At which share of Al replaced by In does the lattice parameter c of Al4GaSb5 (Imm2) come to 6.1426 Å, within 0.0200 Å? This was determined from PBE+D4 calculations performed in CP2K. Runs are available at 0, 25, 50, 75 and 100 % and at no other settings.

At 25 %, the initial run gave a value of 6.2292 Å. As this exceeds the target and the direction of change was not yet known, we performed a further calculation at 75 %, which yielded 6.3985 Å.

Since the change was in the wrong direction, the next run was placed on the other side, at 0 %, which yielded 6.1451 Å. The result is within the tolerance, and no further runs were needed. In total the search took three runs.

The following table gathers every run mentioned in this section, arranged in the order in which each was made.

```
share replaced (%)   c (Å)
25                  6.2292
75                  6.3985
0                   6.1451
```